For AlPN2 (single layer), the mean nearest-neighbour distance should reach 1.7130 Å, within 0.0020 Å. The task is to find the biaxial strain in its plane at which this happens. Each run is a PBE+D4 calculation in VASP 6.6.1. We were limited to runs at -0.8, 0, +0.8 and +1.6 %.

At 0 %, the first run gives 1.7096 Å.

So far the result is too low. Since stretching a crystal usually moves its atoms apart, the next setting should be +0.8 %. The run with +0.8 % gives 1.7176 Å. No setting meets the target of 1.7130 Å. It falls between the results for 0 % and +0.8 %, which are neighbours. Both results miss the tolerance. The best choice is 0 %, which gives 1.7096 Å. Linear interpolation puts the target at about +0.34 %.